**Tuning the mean nearest-neighbour distance of Mn2AlCo (F-43m) by biaxial strain in the (001) plane**

The question for Mn2AlCo (F-43m) is which biaxial strain in the (001) plane puts its mean nearest-neighbour distance at 2.4880 Å, allowing 0.0010 Å either way. We find out with MACE-MPA-0 calculations in MACE. The settings available for the runs were 0, +0.8, +1.6 and +2.4 %, and no others.

The search begins at 0 %, with a result of 2.4774 Å. The value so far is too low. Since stretching a crystal usually moves its atoms apart, the next setting should lie on the side that corrects this, so we try +1.6 %, which gives 2.4910 Å.

The target lies between the results at 0 % and +1.6 %, so we try +0.8 %, which lies between them. It gives 2.4838 Å. The results for +0.8 % and +1.6 %, two neighbouring settings, bracket the target of 2.4880 Å, but each lies outside the tolerance. The nearest is the one for +1.6 %, which gives 2.4910 Å. A straight line between the two results crosses the target at about +1.27 %.